The hunt for a set transverse speed of sound among crystals of space group P3m1

Which of 14 crystals of space group P3m1 has a transverse speed of sound of 7.782 km/s, within 0.100 km/s? Calculations with PBEsol in Quantum ESPRESSO 7.5, one candidate at a time, can find out. Each candidate comes with a known mean atomic mass, shown in the following table.

```
candidate   mean atomic mass (u)
Cd2HgS3                     86.9
ScGaN2                      35.7
YAlO3                       32.8
Al2SbAs                     62.7
Ge3C                        57.5
ZnBeHgTe3                  109.6
AlGaSbP                     62.4
B2PN                        16.7
In2SbP                      95.6
ScAlN2                      25.0
ZnCdSe2                     83.9
CsRbTiF6                    42.2
ScInN2                      46.9
AlGaIn2Sb4                 101.7
```

Guided by earlier results for crystals of space group P3m1, the search relies on the finding that those with a higher mean atomic mass mostly show a lower transverse speed of sound.

The first candidate is ZnCdSe2, and its transverse speed of sound comes out as 1.885 km/s.

Below the target, then. Next in line is ScAlN2, chosen for its lower mean atomic mass of 25.0 u, and it gives 4.287 km/s.

To bring the value up, a crystal with a lower mean atomic mass is chosen: B2PN, at 16.7 u. It gives 7.781 km/s.

This crystal fits, and the search ends here.